Computational screening of crystals of space group Fm-3m by effective electron mass

Which of 10 crystals of space group Fm-3m has an effective electron mass of 0.35 mₑ, within 0.03 mₑ? We calculate effective electron mass for one candidate at a time, at the PBE level with ABINIT.

Previously calculated values of the band gap for all candidates are collected in the table that follows.

```
candidate   band gap (eV)
NaSbF6              4.889
ScPb2SbO6           2.681
LiScAg2Cl6          1.642
K2TeBr6             1.982
Cs2SnCl6            2.577
YF3                 5.725
NaAsF6              5.108
NaPF6               7.064
BiF3                3.950
Sr2AlSbO6           1.937
```

The choice of candidates relies on a trend from earlier results for crystals of space group Fm-3m: a larger band gap mostly goes with a larger effective electron mass.

1. For Cs2SnCl6, the first candidate, the calculated effective electron mass is 0.69 mₑ.
2. A smaller band gap is needed, and LiScAg2Cl6 (1.642 eV) is calculated next, returning 0.37 mₑ.

Matching the target of 0.35 mₑ, this crystal is the one sought, found after two runs.